Which of 13 crystals of space group Immm has a transverse speed of sound of 6.220 km/s, within 0.100 km/s? To find out, I calculated the transverse speed of sound of the candidates one at a time with PET-OMAD-S in UPET 0.3.1. The table below lists the mean nearest-neighbour distance of each candidate, as known from earlier calculations.

```
candidate   mean nearest-neighbour distance (Å)
Ba5Se4S                                   3.239
VPd2                                      2.662
Si3GeO8                                   1.779
NbPd2                                     2.774
TaPd2                                     2.761
HfTiB4                                    1.992
Ag5Br2Cl3                                 2.729
Ti2VC3                                    2.102
Li9BiSb2                                  2.817
Hf3SiO8                                   1.909
Zr2TiN3                                   2.193
GaIn3Te3Se                                2.907
La2YSe3                                   2.916
```

Among crystals of space group Immm, a larger mean nearest-neighbour distance has mostly gone together with a lower transverse speed of sound in earlier results, and this guided the search.

The first candidate was HfTiB4, for which the transverse speed of sound came out as 5.236 km/s. That is too low, so I took a crystal with a smaller mean nearest-neighbour distance next: Si3GeO8, with a mean nearest-neighbour distance of 1.779 Å. It gave 6.224 km/s. This crystal is therefore the one sought, found after two runs.